The aim is to find, among 10 crystals of space group Cmc2_1, one whose band gap is 3.99 eV to within 0.20 eV. Each candidate is calculated in turn with r2SCAN, using the unnamed code. All calculations start from structures relaxed with PBE. Below is the mean atomic mass for all candidates, known before the search starts.

| candidate | mean atomic mass (u) |
|---|---|
| Na2SiO3 | 20.3 |
| ScTaO4 | 48.3 |
| Al2BN3 | 17.8 |
| In3Sb2As | 110.5 |
| TaAlO4 | 45.3 |
| NiRu3 | 90.5 |
| Na2GeO3 | 27.8 |
| In3SbAsP | 95.4 |
| TaVO4 | 49.3 |
| Ga3PN2 | 44.7 |

In earlier results for crystals of space group Cmc2_1, the ones whose mean atomic mass is higher mostly have a band gap that is smaller, so the mean atomic mass is a useful guide here.

We start with In3Sb2As, which gives a band gap of 0.00 eV. Too low a value calls for a lower mean atomic mass. The candidate TaAlO4, with 45.3 u, is calculated next and gives 3.84 eV. This crystal meets the requirement, which finishes the search after two runs.